Using SevenNet-l3i5 in SevenNet, we calculated the formation energy for one candidate at a time in order to find which of 13 crystals of four elements reaches -1.751 eV/atom within 0.100 eV/atom. Prior calculations have established the mean nearest-neighbour distance of all the candidates, and we summarise them as follows.

```
candidate	structure	mean nearest-neighbour distance (Å)
Hf2TiSiO8	I-4m2	1.7926
Sn6TeSe2S3	P4/mmm	2.9606
Y2Zn4CoPb4	Pmm2	2.8987
Nb2NiPtSi2	P2_1/m	2.4371
BaGa2Si2O8	P-3	1.7472
CoIrSiGe	P2_1	2.3273
NbPtTe2Se2	P2/m	2.6364
Ti3Mo3Si2C4	P3m1	2.2064
Ba2TiPbO6	Amm2	2.1424
La2ScInO6	C2/m	2.1658
TiNb2CN2	P3m1	2.1782
ZrSiGe2O6	P4/mmm	2.0023
Ga2TeSeS	Cc	2.4161
```

For crystals of four elements, previous calculations indicate that those with a larger mean nearest-neighbour distance mostly also have a higher formation energy, and the next candidate was chosen on this basis. Y2Zn4CoPb4 was calculated first, with a formation energy of -0.182 eV/atom. Since the value was too high, CoIrSiGe was calculated next, its mean nearest-neighbour distance of 2.3273 Å being smaller. The result was -0.424 eV/atom. To lower the value, a candidate with a smaller mean nearest-neighbour distance was selected. Hf2TiSiO8, with 1.7926 Å, gave -3.194 eV/atom. A straight line through the last two results places the target at a mean nearest-neighbour distance of about 2.0711 Å. Of the remaining candidates, ZrSiGe2O6 (2.0023 Å) comes closest, and it gave -1.774 eV/atom. As the value lies within the tolerance, this is the crystal sought, found after four runs.